At which biaxial strain in the (110) plane does the volume per atom of BaSrTi2O6 (P4/mmm) come to 11.981 Å³, within 0.010 Å³? We find out with PBEsol in GPAW. Our data set gives results at -1.5, -1, -0.5 and 0 % only.

The search starts at 0 %, with a result of 12.239 Å³. Physics points the way here: stretching a crystal usually gives it more volume. With the value too high, we pick -0.5 %. The result is 12.154 Å³. The linear estimate from the last two runs is about -1.52 %. The nearest setting we can use is -1.5 %. The result is 11.986 Å³. The result is within the tolerance, so no further run is needed.